To find which of 11 crystals of space group Amm2 comes within 0.03 mₑ of an effective electron mass of 0.13 mₑ, I ran PBE in SIESTA for one candidate at a time.

For each candidate, the minimum direct gap is known from previous calculations:

```
candidate      minimum direct gap (eV)
MgNb2SnO8                        1.986
Mg2ZnCdO4                        1.533
CaZn3O4                          1.376
Al4As3P                          1.518
NaLaHf2Se6                       0.984
Al4SbAs3                         0.752
MgTa2SnO8                        2.292
BaTiO3                           2.826
LaTaPb2O6                        2.627
CaZr2PbO6                        3.279
Ba4ZrHfTi2O12                    2.346
```

Earlier results for crystals of space group Amm2 point to a rule that holds for most of them: a larger minimum direct gap goes with a larger effective electron mass. The candidates were picked on that basis.

First candidate: LaTaPb2O6, giving 0.55 mₑ. The value is too high, so a smaller minimum direct gap is needed. Mg2ZnCdO4, at 1.533 eV, gives 0.25 mₑ. A linear estimate through the last two results puts the minimum direct gap at about 1.095 eV. The nearest remaining crystal, NaLaHf2Se6 at 0.984 eV, gives 0.43 mₑ. Against the rule of thumb, NaLaHf2Se6 moved the value away from the target. The minimum direct gap evidently does not decide alone. I continued from there. Since the value is too high, the next choice is Al4SbAs3, whose minimum direct gap is smaller at 0.752 eV. The result is 0.11 mₑ. This is the crystal I was looking for, so the search ends here.